Which of the crystals of space group P3m1 has the wanted effective electron mass

Question: which of 13 crystals of space group P3m1 has an effective electron mass of 0.28 mₑ, within 0.03 mₑ? We calculate the effective electron mass with PBE in SIESTA, one candidate at a time.

From earlier calculations, the band gap of each candidate is already known:

```
candidate    band gap (eV)
Mg3Zn2CdSe6          1.299
Ga5In3P8             0.667
CaLiLaHf3O9          3.364
Mg6TeSeS4            1.295
CaZn3O4              0.831
ZnHg2Pb3Te6          0.465
Mg3Zn5O8             1.339
Zn5PbSe6             0.787
ZnHgS2               0.507
MgZnGeO3             0.846
Zn4TeSeS2            0.411
B2PN                 0.510
Cs3BiSbBr9           2.325
```

Among crystals of space group P3m1, a larger band gap has mostly gone with a larger effective electron mass in earlier results, so the search uses that.

We start with Mg3Zn2CdSe6, which gives 0.13 mₑ.

Too low. So next a crystal with a larger band gap: Cs3BiSbBr9, whose band gap is 2.325 eV. It gives 0.45 mₑ.

Since that is too high, we pick a crystal with a smaller band gap, namely Mg3Zn5O8 at 1.339 eV. It gives 0.25 mₑ.

So this is the crystal we were looking for.